**Screening films that contain silicon for a prescribed ionisation energy**

The aim is to find, among 9 films that contain silicon, a crystal whose ionisation energy equals 4.541 eV to within 0.100 eV. Candidates are evaluated successively by LDA calculations with GPAW. The mean nearest-neighbour distance of each candidate, known from earlier calculations, is listed below.

\begin{tabular}{lrrr}
\hline
candidate & crystal structure & film & mean nearest-neighbour distance (Å) \\
\hline
Si2GeSnC2(11-20) & P3m1 & 6.9 Å & 1.960 \\
Si3Ge2C(100) & I-4m2 & 3.6 Å & 2.067 \\
NaAlSi(100) & P4/nmm & 8.1 Å & 2.656 \\
Si2Ge2SnC(100) & Imm2 & 3.8 Å & 2.027 \\
ZrSiO4(110) & I4\_1/amd & 7.0 Å & 1.717 \\
Si2GeC(11-20) & P3m1 & 6.8 Å & 2.030 \\
SiO2(001) & P4\_12\_12 & 6.9 Å & 1.584 \\
Si2GeN4(010) & P2\_1/m & 5.9 Å & 1.686 \\
SiGeN2O(010) & Cc & 5.6 Å & 1.673 \\
\hline
\end{tabular}

Within films that contain silicon, a larger mean nearest-neighbour distance has mostly been found together with a lower ionisation energy in previous results, and this observation informs which candidate is examined next.

The first candidate is SiGeN2O(010), with a calculated ionisation energy of 6.605 eV.

This result is too high, so a crystal with a larger mean nearest-neighbour distance is chosen next: Si3Ge2C(100), with a mean nearest-neighbour distance of 2.067 Å. It gives 4.451 eV.

Accordingly, this is the crystal in question, and the search ends here.